Among 9 films that contain zinc, the aim is to find one with a work function of 4.32 eV, within 0.08 eV, calculating one candidate at a time with PBEsol in VASP 6.6.1. From earlier calculations, the mean nearest-neighbour distance is available for every candidate. These values appear in the table that follows.

| candidate | crystal structure | film | mean nearest-neighbour distance (Å) |
|---|---|---|---|
| ZnAg3(0001) | P6_3/mmc | 6.9 Å | 2.805 |
| ZnPtAs2(11-20) | R3m | 8.0 Å | 2.491 |
| Zn2Hg3(101) | – | 12 Å, Zn at the surface | 2.914 |
| ZnPt3(111) | Cu3Au type | 8.9 Å | 2.704 |
| TiZn3(111) | Cu3Au type | 4.5 Å | 2.571 |
| Ca2ZnAg(010) | Amm2 | 6.1 Å | 2.858 |
| Ho2ZnPd(110) | P4/mmm | 5.0 Å | 2.835 |
| Mg2Zn3CuO6(10-10) | – | 10 Å, Cu at the surface | 1.977 |
| ZnNi(110) | P4/mmm | 3.8 Å | 2.419 |

Earlier results for films that contain zinc show that those with a larger mean nearest-neighbour distance mostly have a smaller work function. This guides the choice among the candidates.

A first calculation for ZnAg3(0001) yields 4.59 eV. With the value too high, Zn2Hg3(101) follows, having a larger mean nearest-neighbour distance of 2.914 Å. It gives 4.37 eV. Here the tolerance is met, and this crystal is the one that was looked for.